Searching films with (100) faces for a target electron affinity

This search goes through 9 films with (100) faces one at a time, calculating the electron affinity with rev-vdW-DF2 in CP2K, until one reaches 1.63 eV within 0.06 eV. Relaxation of the structures had been done with PBE ahead of these runs. The band gap of each candidate is already known from earlier calculations:

| candidate | crystal structure | film | band gap (eV) |
|---|---|---|---|
| YSc4N5(100) | C2/m | 14.1 Å | 0.29 |
| Si2Ge2SnC(100) | Imm2 | 3.8 Å | 0.85 |
| Sr2ZrSnO6(100) | P4/mbm | 8.7 Å | 2.02 |
| TlBiSeS(100) | C2/m | 7.5 Å | 0.90 |
| Al2In3Sb3As2(100) | Imm2 | 4.4 Å | 0.98 |
| Al2InP3(100) | Cmc2_1 | 6.0 Å | 1.34 |
| Al2O3(100) | C2/m | 11.6 Å | 4.35 |
| BaClF(100) | P4/nmm | 6.6 Å | 4.51 |
| Si2Ge3Sn(100) | Pmn2_1 | 6.2 Å, H-capped | 1.44 |

The choice is guided by earlier results for films with (100) faces: in these, a larger band gap usually comes with a smaller electron affinity.

We began with TlBiSeS(100), which gives 3.62 eV.

Above the target, hence a larger band gap: Al2O3(100), with 4.35 eV, gives 2.76 eV.

Too high. A larger band gap should help, so BaClF(100) (4.51 eV) comes next, giving 1.63 eV.

So this is the one, and the search is complete after three runs.